This search goes through 13 films with (11-20) faces one at a time, calculating the ionisation energy with HSE03 in VASP, until one reaches 5.716 eV within 0.040 eV. The geometries used here come from an earlier relaxation with PBE.

For each candidate, the band gap from previous calculations is listed below.

```
candidate          crystal structure                    film  band gap (eV)
Pb5TeS4(11-20)                  R-3m                   8.6 Å            1.7
Be3Se2O(11-20)                     –  11 Å, O at the surface            3.9
BaCeO2F2(11-20)                  R3m                   4.1 Å            3.6
AlBN2(11-20)                     R3m                   5.7 Å            3.3
AlGa2SbP2(11-20)                P3m1                   8.1 Å            1.4
Al2In2SbP3(11-20)                  –  8 Å, Sb at the surface            1.8
AlInSbAs(11-20)                  R3m                   4.4 Å            2.0
GaInAs2(11-20)                  P3m1                   4.2 Å            2.2
GaInSb2(11-20)                  P3m1                   4.5 Å            1.8
Al5As4P(11-20)                   R3m                   6.0 Å            0.8
CdHgTeSe(11-20)                    –  9 Å, Te at the surface            1.7
MgSnN2(11-20)                   P3m1                   3.5 Å            2.1
Sc2CS(11-20)                    P3m1                   5.7 Å            1.5
```

As a guide: in earlier results for films with (11-20) faces, a larger band gap usually came with a higher ionisation energy.

1. The calculation for Pb5TeS4(11-20), the first candidate, gives 4.982 eV.
2. Too low. Moving to a larger band gap, we try AlBN2(11-20) (3.3 eV), which gives 5.875 eV.
3. Too high. Moving to a smaller band gap, we try GaInAs2(11-20) (2.2 eV), which gives 5.741 eV.

That matches the target of 5.716 eV. Search closed after three runs.